We search for the strain along [110] under uniaxial stress that brings the density of Pt2Si (I4/mmm) to 15.080 g/cm³, with a tolerance of 0.010 g/cm³. Each run uses rMS-RPBEl in VASP 6.6.1. The calculations can be set up for the following settings and no others: -2, -1, 0, +1 and +2 %.

The first run, at +1 %, gives 15.050 g/cm³.

So far the result is too low. We know that stretching a crystal usually lowers its density. This points to 0 % as the next setting, which gives 15.111 g/cm³. The target of 15.080 g/cm³ falls between the results for 0 % and +1 %. These are neighbouring settings, and no setting between them is available. Neither result is close enough. The nearest is +1 %, with 15.050 g/cm³, and a straight line between the two results reaches the target at roughly +0.5 %.